**Which share of P replaced by As gives CaBe2P2 (P-3m1) the desired volume per atom**

Target: a volume per atom of 16.867 Å³ for CaBe2P2 (P-3m1), within 0.090 Å³. Setting: share of P replaced by As. Method: PBE in the unnamed plane-wave code. Calculations are available only at 0, 25, 50, 75 and 100 %.

Run one uses 75 % and gives 17.327 Å³.

The result is too high. To find the direction, we run at 25 % and obtain 16.449 Å³.

The last two runs suggest, by a straight line, about 49 %. The closest setting we can use is 50 %. It yields 16.875 Å³.

The target is reached within the tolerance. In total, three runs were made.